## Pressure needed to reach a target density in HfTiPb2O6 (I4mm)

Using CHGNet 0.3.0 in the chgnet package, we determine at which pressure the density of HfTiPb2O6 (I4mm) comes to 9.301 g/cm³, within 0.030 g/cm³. For this question, results exist at 0, 2.5, 5 and 7.5 GPa only.

A first calculation at 0 GPa yields 8.843 g/cm³. The value so far is too low. Since pressure raises the density, the next setting to try is 5 GPa, which gives 9.280 g/cm³. This is within the tolerance, so the search ends here.